One candidate at a time, GLLB-SC calculations in GPAW are used to find which of 12 single layers reaches an effective electron mass of 1.02 mₑ, to within 0.03 mₑ. Relaxation of the structures had been done with PBEsol in advance. The minimum direct gap of each candidate, taken from earlier calculations, is listed below.

```
candidate      minimum direct gap (eV)
PbS                              2.882
Bi2Sb2Te2SeS3                    1.602
Pb3SO6                           4.812
W2MoTe6                          1.643
LiBiBr4                          4.588
GaBCO                            2.831
BiSb3S6                          1.734
BiSb3Se6                         1.451
InCl3                            6.781
As2Te3                           1.817
Hf2SnS6                          2.726
BiSb3Te6                         1.504
```

For single layers, a larger minimum direct gap has mostly been found together with a larger effective electron mass in earlier results. The next candidate was selected on this basis.

First run, LiBiBr4: effective electron mass 0.43 mₑ. Below target, hence a candidate with a larger minimum direct gap: InCl3 (minimum direct gap 6.781 eV) gives 1.00 mₑ. This matches the target within the tolerance, and the search ends with this crystal.